We want to find the strain along [1-100] under uniaxial stress at which the minimum direct gap of SnS2 (CdI2 type) reaches 1.70 eV, within 0.01 eV. We answer this with calculations using LDA+SOC in VASP. Before these calculations, the structures had been relaxed with a different method, PBE+D3(BJ). Only the following settings are possible for the runs: -2.25, -1.5, -0.75 and 0 %.

We begin with a run at 0 %. It gives 1.48 eV. The search started at one end of the range, and the result was too low. That leaves only the settings on one side. I chose -0.75 % for the next run. The result was 1.56 eV. Fitting a straight line to the last two runs, we expect the target at about -2.06 %. We run at -2.25 %, as close as we can get. The result is 1.70 eV. This result is within the tolerance. The search took three runs in total.

Table of all runs, in the order they were carried out:

```
strain (%)  minimum direct gap (eV)
0                              1.48
-0.75                          1.56
-2.25                          1.70
```